A search of crystals that contain germanium for a prescribed minimum direct gap

Among 10 crystals that contain germanium, one is sought whose minimum direct gap equals 2.459 eV to within 0.100 eV. Candidates are calculated in turn with PBE, using GPAW 26.7.0. Listed below is the volume per atom of each candidate, as found in earlier calculations.

| candidate | structure | volume per atom (Å³) |
|---|---|---|
| GeSiO3 | cubic perovskite | 9.5 |
| Ge2SnTeSe2 | P3m1 | 26.6 |
| TiGeO4 | P-4m2 | 10.2 |
| Si4GeSnO12 | C2 | 14.2 |
| NaInGeF6 | F-43m | 16.5 |
| ZrNiGe | half-Heusler | 17.0 |
| Ti2Pt2SiGe | R3m | 17.5 |
| Li4SiGeS6 | Cm | 20.5 |
| MgGeO3 | R-3 | 10.1 |
| CdSiGeSnO7 | P1 | 12.9 |

The selection is guided by a trend found earlier for crystals that contain germanium: those with a larger volume per atom tend to have a smaller minimum direct gap.

MgGeO3 is calculated first and gives 3.791 eV.

Being too high, this result points to a crystal with a larger volume per atom. The choice falls on NaInGeF6 (16.5 Å³), which yields 3.999 eV.

For NaInGeF6, the value departs from the target rather than approaching it, which shows that the volume per atom is not all that matters. The search goes on. As the result exceeds the target, the next candidate should have a larger volume per atom. Li4SiGeS6, with 20.5 Å³, gives 2.429 eV.

This value agrees with the target of 2.459 eV within the tolerance, so this crystal is the one sought.